Finding which of the 9 crystals that contain bismuth has an effective hole mass of 2.08 mₑ, within 0.07 mₑ, meant calculating the candidates one after the other, which I did with LDA in VASP 6.6.1. Earlier calculations give the band gap for every candidate, and I have collected these in the following table.

```
candidate,structure,band gap (eV)
LiHfTiBiO6,R3,2.6
LiHf2BiO6,R3,3.0
Cs2InBiF6,Fm-3m,1.4
BiPS4,I-4,0.8
CaMg2Bi2,P-3m1,0.6
Sr2Bi2Se5,P-3m1,0.5
TiPbBi2O6,R3,1.9
Sr2TaBiO6,R-3,2.2
Tl2SnBiAsS6,P3,0.7
```

The choice was guided by earlier results for crystals that contain bismuth, where those with a larger band gap mostly also have a larger effective hole mass.

1. My first choice was BiPS4, and its effective hole mass turned out to be 0.62 mₑ.
2. That is too low, so next I took a crystal with a larger band gap: LiHfTiBiO6, whose band gap is 2.6 eV. It gave 2.10 mₑ.

This is therefore the crystal the search was meant to find, reached after two runs.